The task was to identify, among 14 crystals that contain selenium, a crystal with a volume per atom of 28.519 Å³ ± 0.400 Å³. I calculated candidates one by one using PBE in the unnamed plane-wave code.

Below, each candidate is shown with its mean atomic mass, known in advance.

```
candidate      structure  mean atomic mass (u)
Mg5Hg2Te6Se         Imm2                  97.7
K3PSe2S2            Fmm2                  46.3
InAgSe2            I-42d                  95.2
GaCuSe2            I-42d                  72.8
AlInHgSe2O2           C2                  76.0
In2TeSe           P4/mmm                 109.1
CdPb3TeSe3            Cm                 137.3
Pb7SeS6             C2/m                 123.0
Sn4Se3S            Pm-3m                  93.0
NaSc2AgTe2Se2     P4/mmm                  79.2
Zn3CdTe2SeS           Cm                  84.3
RbHg2AsSe          I-4m2                 128.1
SnPb4Te2Se3           Cm                 144.0
BiPSe2O2            Cmmm                  71.6
```

I guide the choice by a trend seen in earlier results for crystals that contain selenium: those with a higher mean atomic mass mostly have a larger volume per atom. I started with GaCuSe2 and obtained 22.646 Å³. Since the value falls short of the target, I took In2TeSe, whose mean atomic mass is higher at 109.1 u. The result was 28.632 Å³. This is the crystal the search was meant to find, and no further candidates need checking.